# Tuning the lattice parameter c of O (P4_2/mnm) by pressure

This section asks which pressure gives O (P4_2/mnm) a lattice parameter c of 3.336 Å, within 0.030 Å, and answers it with HSE06+D3 calculations in VASP. Calculations can be done at 0, 2, 4, 6 and 8 GPa and at no other setting.

At 0 GPa, the first run gives 3.600 Å. It is known that pressure usually shortens the lattice parameters. With the current value too high, the search continues at 4 GPa, which yields 3.205 Å. A straight line through the two latest results crosses the target near 2.7 GPa. The closest available setting is 2 GPa, and it yields 3.320 Å. With this value the target of 3.336 Å is met, and no further run is needed.